Choice of the pressure for a given mean nearest-neighbour distance of NaCl (rock salt)

We search for the pressure that brings the mean nearest-neighbour distance of NaCl (rock salt) to 2.700 Å ± 0.010 Å. All runs use SCAN in VASP. Calculations can be done at 0, 2, 4, 6 and 8 GPa only.

A first calculation at 0 GPa yields 2.779 Å. The last result is too high, and pressure usually brings the atoms closer together. The next setting is 4 GPa. It yields 2.680 Å. The target lies between the results at 0 GPa and 4 GPa. The next run is at 2 GPa, between the two. It gives 2.728 Å. Between 2 GPa and 4 GPa there is no further setting to try. Their results enclose 2.700 Å, yet neither is within the tolerance. The closer one is 4 GPa, at 2.680 Å. A linear estimate places the target near 3.2 GPa.